### Finding a crystal with a target band gap among crystals that contain bromine

Which of 14 crystals that contain bromine has a band gap of 4.66 eV, within 0.10 eV? We calculate the band gap one candidate at a time with TPSS in Quantum ESPRESSO. All crystals entered the calculations in structures previously relaxed with r2SCAN.

The mean atomic masses of the candidates, known in advance, are:

| candidate | structure | mean atomic mass (u) |
|---|---|---|
| LaBr3 | P6_3/m | 94.7 |
| Cs3CoBr5 | I4/mcm | 95.2 |
| CaBr2 | fluorite | 66.6 |
| Cs3CdBr5 | I4/mcm | 101.2 |
| Sr4IBr7 | Cm | 86.4 |
| CaBrCl | P2/m | 51.8 |
| Na2IBr | P4/mmm | 63.2 |
| CsAg2BrCl2 | Cmcm | 83.2 |
| Li3BrO | Pm-3m | 23.3 |
| NaAgBr2 | P3m1 | 72.7 |
| NaBBr4 | Cmcm | 58.9 |
| Rb12IBr10Cl | C2/m | 82.8 |
| NaCaBr3 | cubic perovskite | 60.6 |
| Cs3ZnBr5 | I4/mcm | 96.0 |

For crystals that contain bromine, earlier results link a higher mean atomic mass to a smaller band gap in most cases. Candidates are picked with this in mind. We begin with NaAgBr2, which gives 1.91 eV. This is too low, so the next candidate has a lower mean atomic mass: Li3BrO, with 23.3 u. It gives 4.60 eV. This crystal falls within the tolerance and is therefore the match. The search took two runs.